# Matching a prescribed volume per atom within a set of crystals of space group P4/mbm that contain fluorine

I want to find, among 15 crystals of space group P4/mbm that contain fluorine, one with a volume per atom of 20.0 Å³, within 0.4 Å³. I compute the candidates one after another with PBE+U in VASP 6.6.1.

The table lists the known mean atomic mass of each candidate.

| candidate | mean atomic mass (u) |
|---|---|
| Rb2KNiF5 | 40.4 |
| CsRb2MnF5 | 50.4 |
| CsRb2VF7 | 44.3 |
| Cs2RbCoF5 | 56.1 |
| Na2MnFeF6 | 27.1 |
| Rb3MnF5 | 45.1 |
| Cs2RbMnF7 | 49.0 |
| RbK2CrF7 | 31.7 |
| CsK2MnF5 | 40.1 |
| K3MnF7 | 27.7 |
| Cs2RbNiF5 | 56.1 |
| Cs2RbFeF5 | 55.8 |
| CsRb2CoF5 | 50.9 |
| KNa2NiF5 | 26.5 |
| CsTl2FeF5 | 76.9 |

Guide for the search: among crystals of space group P4/mbm that contain fluorine, earlier results show that a higher mean atomic mass mostly comes with a larger volume per atom. I start with Cs2RbCoF5. Its volume per atom comes out as 23.5 Å³. The last value is too high. I continue with Rb2KNiF5, whose mean atomic mass of 40.4 u is lower, and get 19.9 Å³. The result is close enough to 20.0 Å³, so this crystal is my answer.